A target density among crystals that contain platinum

Which of 13 crystals that contain platinum has a density of 3.390 g/cm³, within 0.500 g/cm³? The density is calculated with PBE in the unnamed plane-wave code for one candidate at a time. Each candidate's mean atomic mass is known beforehand and appears in the table below.

| candidate | mean atomic mass (u) |
|---|---|
| PtGe (Fd-3m) | 133.86 |
| FePt (CsCl type) | 125.46 |
| FePt2 (P-3m1) | 148.67 |
| Pt2F (R3m) | 136.39 |
| PtS2 (P6_3/mmc) | 86.40 |
| K2Be2Pt (P6/mmm) | 58.26 |
| SrNiPt3 (P4mm) | 146.31 |
| PtSi3Ge2 (Cmmm) | 70.77 |
| PtIr2 (rutile) | 193.17 |
| SrPt4Ge12 (Im-3) | 102.32 |
| Pd2PtS6 (P-31m) | 66.70 |
| CaPtCl6 (R-3) | 55.98 |
| PtC (zinc blende) | 103.55 |

Since earlier results for crystals that contain platinum show a higher mean atomic mass mostly going with a higher density, the candidates are chosen accordingly. To begin with, SrPt4Ge12 is calculated and yields 8.571 g/cm³. That is too high, so a crystal with a lower mean atomic mass comes next: K2Be2Pt, whose mean atomic mass is 58.26 u. It gives 3.005 g/cm³. Since this is within the tolerance of the target value, this crystal is the one that was looked for, found after two runs.